Among 14 crystals of space group Pmn2_1, we look for a maximum zone-centre phonon frequency without LO shift of 446.7 cm⁻¹. A deviation of up to 9.0 cm⁻¹ is accepted. Candidates are calculated one by one with PBEsol, using GPAW 26.7.0. The table lists the mean nearest-neighbour distance for each candidate. These values come from earlier calculations.

<table>
<tr><th>candidate</th><th>mean nearest-neighbour distance (Å)</th></tr>
<tr><td>Mo2AsP</td><td>2.47</td></tr>
<tr><td>GaInSe2</td><td>2.56</td></tr>
<tr><td>LiGaS2</td><td>2.26</td></tr>
<tr><td>GaInS2</td><td>2.43</td></tr>
<tr><td>Al2SbAs</td><td>2.51</td></tr>
<tr><td>FeSeS</td><td>2.25</td></tr>
<tr><td>Ga2AsCl</td><td>2.44</td></tr>
<tr><td>In2PN</td><td>2.25</td></tr>
<tr><td>AlTlAsP</td><td>2.47</td></tr>
<tr><td>FeTeSe</td><td>2.40</td></tr>
<tr><td>OsTeSe</td><td>2.50</td></tr>
<tr><td>Si3Ge</td><td>2.36</td></tr>
<tr><td>ScAlAsP</td><td>2.44</td></tr>
<tr><td>Pb2SeS</td><td>2.95</td></tr>
</table>

For crystals of space group Pmn2_1, a larger mean nearest-neighbour distance mostly means a lower maximum zone-centre phonon frequency without LO shift. We use this to choose the next candidate. The search begins with GaInS2, which gives 361.6 cm⁻¹. Too low. We move to a smaller mean nearest-neighbour distance and pick LiGaS2, whose mean nearest-neighbour distance is 2.26 Å. This gives 442.0 cm⁻¹. This is the crystal we wanted. It took two runs.